Screening crystals that contain titanium for a given formation energy

Using PBEsol in VASP 6.6.1, the formation energy is calculated for candidates from a set of 10 crystals that contain titanium, one after another, until one reaches -0.508 eV/atom within 0.080 eV/atom.

For each candidate, the volume per atom has already been calculated. These values are given in the table that follows.

```
candidate   structure  volume per atom (Å³)
HfTiTaO6         Imm2                  10.0
Li4TiS4         I-42m                  19.9
TiGe2SnO8        Cmm2                  10.4
Hf2TiNbSi4         Pm                  15.8
TiPt        CsCl type                  15.5
Hf2TiNb2N5        R3m                  10.6
TiTaMo4          Cmmm                  15.7
Ti2CN4          P-3m1                  10.3
TiAl2BiO6          R3                  10.3
TiAs         P6_3/mmc                  16.8
```

For crystals that contain titanium, earlier results show a general trend: where the volume per atom is larger, the formation energy is mostly higher. This trend guides the choice.

1. The search begins with TiTaMo4, and the calculation gives -0.176 eV/atom.
2. This is too high, so the next candidate should have a smaller volume per atom: Hf2TiNb2N5, with 10.6 Å³. It gives -1.675 eV/atom.
3. A straight line through the last two results places the target at a volume per atom of about 14.6 Å³. Of the remaining candidates, TiPt comes nearest, with 15.5 Å³, and it gives -0.783 eV/atom.

The interval from 15.5 Å³ to 15.7 Å³ is where, according to the results and the guiding rule, the volume per atom of the wanted crystal should lie. None of the candidates not yet computed falls inside it, and the search therefore ended without a result. Its closest approach was TiPt, at -0.783 eV/atom.